Screening crystals of space group P-43m for a target volume per atom

Among 12 crystals of space group P-43m, we look for one whose volume per atom equals 15.9 Å³, within 0.7 Å³, calculating one candidate after another with PET-OMAD-S in UPET 0.3.1. Below, each candidate appears with its known mean atomic mass.

```
candidate  mean atomic mass (u)
In4As3N                   87.26
Li4Zn4PN3                 30.19
In7Au4Pd                 141.50
Al4Sb3As                  68.52
Hf3TiO8                   59.28
Cu3PSe4                   67.19
B3SbN4                    26.28
In4Sb3As                 112.44
Ga4Sb3As                  89.89
CuBC4N4                   17.84
Zn3Cu3P4                  51.07
Zn3BeSe4                  65.13
```

The search draws on earlier results for crystals of space group P-43m, which show that a higher mean atomic mass mostly comes with a larger volume per atom.

1. The first candidate is In4Sb3As, with a volume per atom of 32.9 Å³.
2. This is too high, so the next candidate has a lower mean atomic mass: Li4Zn4PN3, at 30.19 u. It gives 10.9 Å³.
3. We next calculate Zn3Cu3P4, whose mean atomic mass of 51.07 u lies nearest to the estimate of about 48.88 u from a straight line through the last two results. It gives 16.2 Å³.

This result meets the target: Zn3Cu3P4 gives 16.2 Å³, found after three runs.